# Choice of strain along [100] under uniaxial stress for a target uniaxial stress of CaCoO2 (P4/mmm)

The aim is to find the strain along [100] under uniaxial stress at which the uniaxial stress of CaCoO2 (P4/mmm) reaches 1.81 GPa, within 0.40 GPa. Calculations with PBEsol in SIESTA are used. Runs can be made at -2, -1, +1 and +2 % and at no other settings.

At -1 %, the first run yields -2.13 GPa.

The value so far is too low. Since more stretching needs more tensile stress, the next setting is +2 %, which gives 3.70 GPa.

A linear estimate from the last two runs gives about +1.0 %. The closest setting available is +1 %, which yields 2.06 GPa.

The result meets the target of 1.81 GPa within tolerance, so the search stops here, after three runs.